Search over biaxial strain in the (0001) plane for a chosen volume per atom of GaAgO2 (R-3m)

At which biaxial strain in the (0001) plane does the volume per atom of GaAgO2 (R-3m) reach 12.362 Å³, within 0.020 Å³? I answer this with TPSSh calculations in VASP 6.6.1. Calculations can be run at 0, +0.75, +1.5 and +2.25 %, but not at values in between or beyond these.

At 0 %, the first calculation yields 12.064 Å³.

The value so far is too low. Since stretching a crystal usually gives it more volume, I moved to +1.5 %, which gave 12.363 Å³. The value is within the tolerance, which completes the search in two runs.